We determine the biaxial strain in the (100) plane at which the maximum zone-centre phonon frequency without LO shift of TaCo2Rh (P4/mmm) reaches 263.3 cm⁻¹ to within 0.7 cm⁻¹, using PBEsol calculations in VASP. The search is restricted to the discrete settings -0.75, 0, +0.75 and +1.5 %.

The search begins at 0 %, where the value is 258.2 cm⁻¹. This falls short of the target, and a single run does not indicate the direction of change, so a second run is performed at -0.75 %, giving 263.2 cm⁻¹. This value meets the target within the tolerance, and no further calculations are required.